The question here is which of 11 crystals that contain indium reaches a band gap of 1.252 eV, give or take 0.300 eV. We calculated the band gap one candidate at a time, using DD-RSH-CAM in VASP 6.6.1. We did not relax the structures in this step. They had already been relaxed with HSE06. The table below lists the mean atomic mass of each candidate, which we already know.

\begin{tabular}{lrr}
\hline
candidate & structure & mean atomic mass (u) \\
\hline
InBr & Cmcm & 97 \\
Na2InH4ClO4 & P4/nmm & 22 \\
Na2InH4O4F & P4/nmm & 21 \\
InGaZnO4 & R3m & 45 \\
InI & Cmcm & 121 \\
In2Ge2O7 & C2/m & 44 \\
Na2InH4IO4 & P4/nmm & 30 \\
Na2InH4BrO4 & P4/nmm & 26 \\
AlInAs2 & P3m1 & 73 \\
InCl & Cmcm & 75 \\
AgInTe2 & I-42d & 119 \\
\hline
\end{tabular}

Previous results for crystals that contain indium suggest that the mean atomic mass and the band gap tend to move in opposite directions: a higher mean atomic mass mostly means a smaller band gap. We let this guide our choice.

For InGaZnO4, our first candidate, we get a band gap of 4.325 eV.

This is higher than we want, so we went to InBr, whose mean atomic mass of 97 u is higher. We get 1.936 eV.

From a straight line through the last two results, the target lies at a mean atomic mass of about 112 u. The nearest candidate left is AgInTe2, with 119 u, giving 1.089 eV.

That is close enough, so this is the one.